For BeIBr (Ima2), the question is which biaxial strain in the (001) plane gives a density of 4.04 g/cm³, to within 0.01 g/cm³. It is answered with PBE+D3(BJ) calculations in the unnamed code. The choice of setting is confined to -3.6, -2.4, -1.2 and 0 %.

The first run, at -1.2 %, gives 3.99 g/cm³.

-3.6 % is chosen next because the value is too low and stretching a crystal usually lowers its density. It gives 4.11 g/cm³.

By a linear estimate the target lies at about -2.2 %. The nearest setting is -2.4 %, and it returns 4.04 g/cm³.

This is within the tolerance, so the search ends.